### Target density for Sr2TiRuO6 (I4/m): search over biaxial strain in the (110) plane

The search looks for the biaxial strain in the (110) plane that brings the density of Sr2TiRuO6 (I4/m) to 5.735 g/cm³ within 0.020 g/cm³, using PBE calculations in VASP 6.6.1. Each run must use one of the following settings: -3, -2, -1 and 0 %.

At -3 %, the first calculation gives 5.919 g/cm³. The value is too high, and stretching a crystal usually lowers its density. The next setting is therefore -2 %, with a result of 5.843 g/cm³. A straight line through the last two runs reaches the target at about -0.6 %. The nearest available setting, -1 %, gives 5.766 g/cm³. Since the last step fell short, the next run goes on to 0 % and gives 5.690 g/cm³. No setting meets the tolerance. -1 % and 0 % are neighbours whose results bracket 5.735 g/cm³, and the closer of the two is -1 % at 5.766 g/cm³. Linear interpolation places the target near -0.6 %.

The complete list of runs, in chronological order, is as follows.

| strain (%) | density (g/cm³) |
|---|---|
| -3 | 5.919 |
| -2 | 5.843 |
| -1 | 5.766 |
| 0 | 5.690 |